Which of 11 sodium-doped crystals has a change in volume per atom of 1.2 %, within 0.1 %? The candidates were calculated one at a time with PET-OMAD-S in UPET to answer this.

Previous calculations supply the distance to the site's neighbours for all candidates, listed in the table that follows.

| candidate | crystal structure | defect | mean distance to neighbours (Å) |
|---|---|---|---|
| SrAlAg2Sb | I4mm | Na-doped, cell of 25 atoms | 3.53 |
| SrCl2 | fluorite | Na-doped, cell of 48 atoms | 3.03 |
| HfTaNbC3 | P3m1 | Na-doped, cell of 24 atoms | 2.34 |
| LiZrAlPd | F-43m | Na-doped, cell of 32 atoms | 2.80 |
| KAu4Sn2 | I4/mcm | Na-doped, cell of 28 atoms | 3.31 |
| BaTiO3 | Amm2 | Na-doped, +1% biaxial strain in the (001) plane, cell of 30 atoms | 2.84 |
| LiBr | wurtzite | Na-doped, cell of 36 atoms | 2.78 |
| SrLi2 | cubic Laves | Na-doped, cell of 48 atoms | 3.75 |
| Ag5Pb2O6 | P-31m | Na-doped, cell of 26 atoms | 2.27 |
| HfTi4N5 | R-3m | Na-doped, cell of 40 atoms | 2.25 |
| ZrTi2N3 | I4/mmm | Na-doped, cell of 30 atoms | 2.27 |

The choice of candidates was guided by a trend seen earlier for sodium-doped crystals: where the distance to the site's neighbours is larger, the change in volume per atom is mostly smaller.

The search begins with Na-doped SrLi2, which gives a change in volume per atom of -1.0 %. The value is too low, which points to a crystal with a smaller distance to the site's neighbours, and Na-doped LiBr, whose distance to the site's neighbours is 2.78 Å, yields 2.0 %. A linear estimate from the two latest results places the target near a distance to the site's neighbours of 3.04 Å, so Na-doped SrCl2, whose distance to the site's neighbours of 3.03 Å is the closest among those remaining, is next. It gives 0.2 %. Drawing a straight line through the last two points gives a distance to the site's neighbours of roughly 2.89 Å for the target, and the nearest remaining candidate, Na-doped BaTiO3 (2.84 Å), yields -1.1 %. The value for Na-doped BaTiO3 runs counter to the rule of thumb and moves away from the target, so the distance to the site's neighbours alone does not settle the matter, and the search continues. Being too low, the result leads to Na-doped LiZrAlPd, a candidate with a smaller distance to the site's neighbours of 2.80 Å. Its calculation gives 1.2 %. The value is close enough to 1.2 % to identify this crystal as the one sought, after five runs.